We look for the strain along a shortest lattice vector under uniaxial stress that brings the mean nearest-neighbour distance of GeSe (single layer) to 2.5074 Å, within 0.0004 Å, calculating each setting with PET-OMAD-S in UPET. Only the settings 0, +1.2, +2.4 and +4.8 % are available, so the search is limited to these values.

We start at +4.8 % and get 2.4975 Å.

The value from the first run, made at the extreme setting, is too low. With only one direction left, we take +2.4 % next. The result is 2.5040 Å.

A linear estimate based on the last two runs gives +1.1 %. Next is +1.2 %, the closest available setting, with a result of 2.5066 Å.

The value moved toward the target without reaching it, so we continue to 0 % and get 2.5088 Å.

We end the search without a match. The neighbouring settings 0 % and +1.2 % bracket the target of 2.5074 Å, yet both miss the tolerance. +1.2 % comes closest, giving 2.5066 Å, and a linear estimate puts the target at about +0.8 %.